This part of the report searches for the biaxial strain in the (001) plane that gives CeO2 (fluorite) a volume per atom of 13.51 Å³, within 0.02 Å³, based on calculations with PET-OMat-S+D3(BJ) in UPET. Only the settings 0, +0.75, +1.5 and +2.25 % were available for the runs.

A first run was made at 0 % and gave 13.35 Å³.

It is known that stretching a crystal usually gives it more volume. As the current value was too low, this pointed towards +0.75 %, and that run returned 13.50 Å³.

This meets the target of 13.51 Å³ within the tolerance, which brought the search to an end.